At which strain along [001] under uniaxial stress does the volume per atom of Ba2TiSnO6 (Amm2) come to 13.67 Å³, within 0.01 Å³? We answer this with r2SCAN calculations in the unnamed plane-wave code. Calculations are available only at 0, +0.5, +1 and +1.5 %.

The first run, at 0 %, gives 13.62 Å³. It is known that stretching a crystal usually gives it more volume. As the result was too low, the search moved to +1 % and obtained 13.71 Å³. The linear estimate from the last two runs places the target near +0.56 %. We run at +0.5 %, the closest available setting, and obtain 13.67 Å³. With this, the search for 13.67 Å³ is complete after three runs.